We want to find the shear strain between [0001] and [11-20] at which HfWN2 (P-6m2) has a mean nearest-neighbour distance of 2.1583 Å, to within 0.0010 Å. The calculations use PBEsol in VASP. Keep in mind that the runs are limited to 0, +1.12, +2.25 and +3.38 %.

Starting at 0 %, we obtain 2.1745 Å. We started at the edge of the range and landed too high. From here the search can only go one way, so we try +1.12 %. This gives 2.1663 Å. From a linear estimate, the target should lie near +2.2 %. The closest setting available is +2.25 %, giving 2.1582 Å. This lands close enough to 2.1583 Å, and we stop.